Here we search for the biaxial strain in the (100) plane that gives LaVO4 (I4_1/amd) a volume per atom of 15.646 Å³, within 0.030 Å³, using r2SCAN in VASP 6.6.1. The choice is limited to 0, +1, +2 and +3 %, the only settings at which runs can be made.

We start at 0 % and get 15.196 Å³. The current value is too low. Since stretching a crystal usually gives it more volume, we choose +1 %, and the result is 15.411 Å³. Draw a straight line through the last two results: it hits the target near +2.1 %. The nearest setting we can use is +2 %, and it gives 15.628 Å³. The result is within the tolerance, so no more runs are needed. The search took three runs.